To find which of 15 crystals that contain dysprosium has a volume per atom within 0.5 Å³ of 14.8 Å³, I calculated the candidates in turn with SevenNet-l3i5, using SevenNet.

These are the candidates, each with its known mean atomic mass:

| candidate | mean atomic mass (u) |
|---|---|
| DyBi2IO4 (P4/mmm) | 96.42 |
| DyPtBi (half-Heusler) | 188.85 |
| NaDyPd6O8 (Pm-3) | 59.50 |
| LaDyNi2C4 (Amm2) | 58.35 |
| Dy2CF2 (P-3m1) | 75.00 |
| DyCoSi (Pnma) | 83.17 |
| DyBi2O4F (P4/mmm) | 82.93 |
| DyBi2ClO4 (P4/mmm) | 84.99 |
| LiDy4Cd2Fe (R-3m) | 117.20 |
| DyLuPt2Bi2 (P-4m2) | 190.93 |
| DyAs (rock salt) | 118.71 |
| DyBi2BrO4 (P4/mmm) | 90.55 |
| BaSrDyTaO6 (F-43m) | 66.44 |
| DyPdBi (half-Heusler) | 159.30 |
| LiDy4MnCd2 (R-3m) | 117.09 |

For crystals that contain dysprosium, previous results suggest that a higher mean atomic mass tends to mean a larger volume per atom, and I picked candidates accordingly.

For DyBi2O4F, my first calculation, I got 16.0 Å³.

Too high. Next I took Dy2CF2, whose mean atomic mass is lower (75.00 u), and got 15.0 Å³.

So this is the crystal I was looking for, and I stopped after two runs.